Which of the crystals of space group Pm has the wanted bulk modulus

The target is a bulk modulus of 163.42 GPa, within 10.00 GPa. The candidates are 11 crystals of space group Pm. They are calculated one after the other with MACE-MPA-0 in MACE 0.3.16.

Below are the candidates with their volume per atom, taken from earlier calculations.

| candidate | volume per atom (Å³) |
|---|---|
| Fe2PtRhB4 | 9.3 |
| Mg4TeSe2S | 27.9 |
| LaLu2YB16 | 10.2 |
| HfTiNi2Si4 | 14.2 |
| TiPtRu2Si4 | 14.5 |
| Ga6Sb2AsP3 | 24.0 |
| Ta2Nb4C3N3 | 11.3 |
| TiCoPt2Si4 | 14.5 |
| Ni3Ag3Sn2 | 16.3 |
| Co4W4B2AsP | 11.4 |
| HfTa3Si4 | 15.6 |

Among crystals of space group Pm, those with a larger volume per atom mostly have a lower bulk modulus. We use this trend to choose the next candidate.

For the first candidate, Ni3Ag3Sn2, the bulk modulus is 78.22 GPa. The result is below the target, so we pick a crystal with a smaller volume per atom. This is Ta2Nb4C3N3, with 11.3 Å³. It yields 327.78 GPa. Above target. We move to a larger volume per atom and calculate TiPtRu2Si4, at 14.5 Å³. This gives 160.26 GPa. The result matches the target within the tolerance. The search ends with this crystal after three runs.